The task: among 11 crystals that contain aluminium, find a crystal with a longitudinal speed of sound of 4.593 km/s, within 0.100 km/s. UPET 0.3.1 with PET-OMat-S calculates one candidate after another.

Earlier calculations provide the following values of the volume per atom for the candidates.

```json
[
  {"candidate": "AlGaSbAs", "structure": "Pm", "volume per atom (Å³)": 26.9},
  {"candidate": "AlGa2AuP4", "structure": "Pm", "volume per atom (Å³)": 21.1},
  {"candidate": "Al2CuAg", "structure": "P-6m2", "volume per atom (Å³)": 15.2},
  {"candidate": "LuAl2", "structure": "cubic Laves", "volume per atom (Å³)": 19.4},
  {"candidate": "Al2CuRh", "structure": "P4/mmm", "volume per atom (Å³)": 13.4},
  {"candidate": "Al3AsPN", "structure": "Imm2", "volume per atom (Å³)": 17.4},
  {"candidate": "Al2RhRu", "structure": "P4/mmm", "volume per atom (Å³)": 13.5},
  {"candidate": "AlB3AsN3", "structure": "Cm", "volume per atom (Å³)": 10.6},
  {"candidate": "AlRh", "structure": "NiAs type", "volume per atom (Å³)": 14.2},
  {"candidate": "Al8CoNi4Rh", "structure": "P2/m", "volume per atom (Å³)": 13.5},
  {"candidate": "AlCuTeS", "structure": "I2_12_12_1", "volume per atom (Å³)": 23.0}
]
```

To choose among the candidates, the search uses what earlier results show for crystals that contain aluminium, namely that a larger volume per atom mostly comes with a lower longitudinal speed of sound.

Starting with AlRh, we find a longitudinal speed of sound of 5.738 km/s. This is too high, so the next candidate has a larger volume per atom: LuAl2, with 19.4 Å³. It gives 5.053 km/s. A straight line through the last two results puts the target at a volume per atom of about 22.9 Å³. Among the crystals left, AlCuTeS comes nearest with 23.0 Å³, and it gives 4.640 km/s. So the search ends here, with the crystal it looks for.